### Which of the crystals that contain hafnium has the wanted formation energy

There are 11 crystals that contain hafnium to choose from. The aim is a formation energy of −0.6507 eV/atom, within 0.1000 eV/atom. Candidates are calculated one after the other with PBEsol in VASP. The mean nearest-neighbour distance of every candidate is known from earlier calculations. It is shown below.

```
candidate,structure,mean nearest-neighbour distance (Å)
HfWO5,Pm,1.8947
Zr5Hf5Pt6,Amm2,2.7541
Hf3TiC4,P4/mmm,2.2236
HfTi4N5,Immm,2.1116
ZrHfNb2W2,Pmma,2.8351
HfSi3O8,Pmmm,1.8092
MgHfO3,Pnma,2.0446
ZrHfS4,R-3m,2.5286
HfInFeCo,F-43m,2.6565
HfNb2Pb3O9,Cmmm,2.1821
SrHf2CdO6,Fm-3m,2.2068
```

Earlier results for crystals that contain hafnium show a pattern. Those with a larger mean nearest-neighbour distance mostly have a higher formation energy. This guides our choice among them.

1. The first candidate is HfWO5. Its formation energy comes out at −2.7048 eV/atom.
2. The value is too low. We therefore choose a crystal with a larger mean nearest-neighbour distance. That crystal is ZrHfS4, with 2.5286 Å. It gives −1.3603 eV/atom.
3. The value lies below the target. So the next candidate should have a larger mean nearest-neighbour distance. We take Zr5Hf5Pt6, whose mean nearest-neighbour distance is 2.7541 Å. The result is −0.8521 eV/atom.
4. Since the result is too low, the next candidate has a larger mean nearest-neighbour distance. It is ZrHfNb2W2, whose mean nearest-neighbour distance is 2.8351 Å. The calculation gives −0.0326 eV/atom.

This search did not find a suitable crystal. For the target of −0.6507 eV/atom, the wanted mean nearest-neighbour distance should lie between 2.7541 Å and 2.8351 Å. This range follows from the results so far and from the rule used in the search. No candidate still to be tried falls in it. The closest result in four runs was −0.8521 eV/atom, found for Zr5Hf5Pt6.